Out of 12 crystals that contain ruthenium, which one has a volume per atom of 14.829 Å³ within 0.200 Å³? Candidates are calculated one at a time with LDA in SIESTA to answer this.

The mean atomic mass is already known for every candidate and is listed below.

\begin{tabular}{lrr}
\hline
candidate & structure & mean atomic mass (u) \\
\hline
TiNbRu2 & P4/mmm & 85.7 \\
Ni3Ru2Si10 & Immm & 43.9 \\
RuO2 & rutile & 44.4 \\
Ga2Ru & P4/mmm & 80.2 \\
Sr2HfRuO6 & P4/mcc & 55.1 \\
RuSi & CsCl type & 64.6 \\
Ni2PdRuSi2Ge2 & Pm & 65.8 \\
HfInIrRu & F-43m & 146.7 \\
RuMoGe2 & P2\_1 & 85.6 \\
Ni2PtRuSi4 & Pm & 65.7 \\
NbRuO4 & Pmn2\_1 & 43.0 \\
Al4NiPtRu2 & R-3m & 70.5 \\
\hline
\end{tabular}

In earlier results for crystals that contain ruthenium, those with a higher mean atomic mass have mostly had a larger volume per atom as well, and this guides the choice here.

1. Starting with Sr2HfRuO6, the calculation gives 12.344 Å³.
2. As the result lies below the target, the search continues with TiNbRu2, where the mean atomic mass is higher at 85.7 u, and obtains 14.549 Å³.
3. The value falls short, so the next choice is HfInIrRu, whose mean atomic mass of 146.7 u is higher. Its result is 16.061 Å³.

Going by the results so far and the rule that guided the search, the crystal we want should have a mean atomic mass somewhere between 85.7 u and 146.7 u, but none of the candidates still untried falls in that range. The closest result came from TiNbRu2, at 14.549 Å³, so this is where the search ends after three runs.